## Search over thickness of a film with (11-20) faces for a target band gap in KBrO3 (R3m)

This search aimed to find the thickness of a film with (11-20) faces that brings the band gap of KBrO3 (R3m) to 4.34 eV, within 0.01 eV. All runs used PBE in VASP. Calculations could be set up at 9.1, 12.1, 15.1 and 18.1 Å and at no other settings.

A first run was made at 15.1 Å and gave 4.16 eV. The value fell short of the target. To find the direction, we added a run at 9.1 Å and obtained 4.33 eV. It lay within the tolerance, and the search stopped there.